Screening crystals that contain cadmium for a wanted value of the bulk modulus

The task is to find, among 13 crystals that contain cadmium, one with a bulk modulus of 146.8 GPa ± 4.0 GPa. Candidates are calculated one after another with SevenNet-0 in SevenNet.

Earlier calculations give the formation energy for every candidate, as the following table shows.

| candidate | structure | formation energy (eV/atom) |
|---|---|---|
| MgZn2Cd3O6 | Cm | -1.446 |
| Mg2Cd2SiSnO8 | Imm2 | -1.962 |
| MgZrCdGeO6 | R3 | -2.243 |
| Ba4CdO5 | I4/mmm | -2.221 |
| Be3CdTe2S2 | Cmm2 | -0.540 |
| Cd2PbTe2Se | Imm2 | -0.471 |
| HfCd2SnO6 | R3 | -2.009 |
| CdSnO3 | R3c | -1.446 |
| NaLaCd4P4 | P2/m | -0.515 |
| Mg6CdO7 | I4/mmm | -2.431 |
| ZnCdSn2O4 | P4/mmm | -0.884 |
| Ca3CdCu2O6 | P2/m | -1.774 |
| ZnBe2Cd2Te5 | R3m | -0.387 |

A guide for the search comes from earlier results for crystals that contain cadmium. Within this group, a higher formation energy mostly goes with a lower bulk modulus.

Starting with Ba4CdO5, the calculated bulk modulus is 54.4 GPa. The value is too low, so the search turns to a lower formation energy: Mg6CdO7, at -2.431 eV/atom, gives 149.1 GPa. This value satisfies the tolerance, and the search among the crystals stops with this one.